Locating the shear strain between [001] and [110] at which C (diamond) attains a prescribed minimum direct gap

The question here is at which shear strain between [001] and [110] the minimum direct gap of C (diamond) reaches 6.65 eV, within 0.03 eV, and calculations with HSE06 in the unnamed plane-wave code are used to answer it. It should be kept in mind that the available settings are restricted to 0, +1.12, +2.25 and +3.38 %, and no calculation can be performed between or beyond them.

The search opens with a run at 0 %, which gives 7.04 eV.

The search began at an end of the available settings, where the result proved too high. With every remaining option on the opposite side, the natural next step was +1.12 %, and it produced 6.85 eV.

Taking the last two results as lying on a straight line gives an estimate of about +2.3 % for the target. The closest setting available is +2.25 %, where the calculation gives 6.66 eV.

The result falls within the tolerance of the target, and the search is complete after three runs.